Density of ZnCdO2 (P4/mmm) as a function of biaxial strain in the (100) plane

At which biaxial strain in the (100) plane does the density of ZnCdO2 (P4/mmm) come to 7.334 g/cm³, within 0.010 g/cm³? Runs with PBEsol in VASP 6.6.1 were made to find out. Only the settings 0, +1.2, +2.4 and +3.6 % were available for the runs.

At 0 %, the first run gave 7.505 g/cm³.
With the value so far too high, the search moved to the side indicated by the physics, because stretching a crystal usually lowers its density. The run at +2.4 % gave 7.328 g/cm³.
This was close enough to 7.334 g/cm³, and the search was closed after two runs.